Search among crystals of space group P3m1 for a crystal with a prescribed effective hole mass

Calculations with GPAW 26.7.0 at the PBE level were carried out candidate by candidate to find which of 11 crystals of space group P3m1 has an effective hole mass of 0.56 mₑ within 0.02 mₑ.

For each candidate, the table below gives the band gap obtained in earlier calculations.

| candidate | band gap (eV) |
|---|---|
| Zn3BeS4 | 2.5 |
| AlGa5As6 | 0.3 |
| Na3Li3As2 | 0.7 |
| Mg3TeS2 | 1.2 |
| ZnCd2Te2Se | 0.4 |
| Mg3Cd3SeS5 | 1.6 |
| ZnPb2S3 | 0.9 |
| Zn4Te2SeS | 0.4 |
| Mg8TeSe3S4 | 1.3 |
| Mg6TeS5 | 1.3 |
| Cd6SeS5 | 0.7 |

For crystals of space group P3m1, earlier results indicate that the effective hole mass is mostly larger where the band gap is larger. We use this to guide the choice. For the first candidate, Mg3TeS2, the calculation gives 0.43 mₑ. As the result is too low, Mg3Cd3SeS5 was taken next because of its larger band gap, 1.6 eV, and it gives 0.55 mₑ. This crystal is therefore the one that was looked for, and the search ends after two runs.